The task is to find the biaxial strain in the (111) plane that brings the minimum direct gap of NaF (rock salt) to 6.19 eV within 0.01 eV. To this end, calculations were performed with PBEsol in Elk 10.4.9. The available settings are limited to -0.75, 0, +0.75 and +1.5 %, and calculations at intermediate values are not possible.

The initial run was made at +1.5 % and produced 6.04 eV. The starting setting was the most extreme one available. Its value fell short of the target. Settings on the far side do not exist, so the search moved the other way. With +0.75 %, the value is 6.11 eV. A straight line through the last two runs reaches the target at about -0.11 %. The nearest available setting is 0 %, which gave 6.19 eV. This lies within the tolerance of the target, and the search is concluded after three runs.

A summary of every run described above follows, listed in the order in which the runs were completed.

```
strain (%)  minimum direct gap (eV)
1.5                            6.04
0.75                           6.11
0                              6.19
```